## Search for a specified minimum direct gap among crystals that contain gallium

Calculations with LDA in CP2K 2026.2 are used to search 10 crystals that contain gallium for a minimum direct gap of 1.5 eV, within 0.1 eV. One candidate is calculated at a time.

Earlier calculations provide the volume per atom for each candidate. These values are given in the following table.

\begin{tabular}{lr}
\hline
candidate & volume per atom (Å³) \\
\hline
MgAlGaO4 (Imma) & 9.80 \\
GaN (rock salt) & 9.28 \\
GaB5P2N4 (Amm2) & 11.82 \\
Al5GaAs3P3 (P3m1) & 21.10 \\
Al4GaP5 (R3m) & 19.95 \\
AlGaO3 (R32) & 8.94 \\
Ga5AsP4 (Imm2) & 20.18 \\
YScGaN3 (I4mm) & 11.74 \\
Sc2Al2GaSb5 (Imm2) & 30.19 \\
Ga4SbAsP2 (Cm) & 22.17 \\
\hline
\end{tabular}

The selection relies on a trend seen in earlier results for crystals that contain gallium: those with a larger volume per atom mostly have a smaller minimum direct gap.

The first candidate is MgAlGaO4, whose minimum direct gap comes out as 3.9 eV. The result lies above the target, so Al5GaAs3P3 is taken next because of its larger volume per atom of 21.10 Å³. It gives 1.5 eV. After two runs, Al5GaAs3P3 is found to meet the target, with 1.5 eV.